At which biaxial strain in the (010) plane does the volume per atom of Ni3PdGe4 (Pm) reach 14.365 Å³, within 0.008 Å³? We answered this with calculations using PET-OMat-S in UPET. Calculations are available only at -2.4, -1.6, -0.8 and 0 %, so the answer is limited to these settings.

The first run, at -2.4 %, gives 14.264 Å³. Given that stretching a crystal usually gives it more volume, a value that is too low points toward -1.6 %, and the run there gave 14.315 Å³. A linear estimate from the last two runs points to about -0.82 %. We used -0.8 %, as near to this as possible, and found 14.363 Å³. The target, 14.365 Å³, is thus reached within the tolerance after three runs, and the search ends.